### Tuning the lattice parameter b of Pb6SeS5 (C2/m) by pressure

The question is which pressure brings the lattice parameter b of Pb6SeS5 (C2/m) to 5.92 Å, with a tolerance of 0.01 Å. It is answered with PBE calculations in VASP. Only the following settings can be computed: 0, 2, 4 and 8 GPa.

Starting at 0 GPa, the result is 6.03 Å. The value so far is too high. Since pressure usually shortens the lattice parameters, the next setting is 4 GPa, which gives 5.90 Å.

The next run is placed at 2 GPa, between 0 GPa and 4 GPa, whose results enclose the target. It gives 5.96 Å. Between 2 GPa and 4 GPa no further setting is available, and the target of 5.92 Å falls between their results. Neither is close enough. 4 GPa comes nearest with 5.90 Å. A linear estimate puts the target at roughly 3.3 GPa.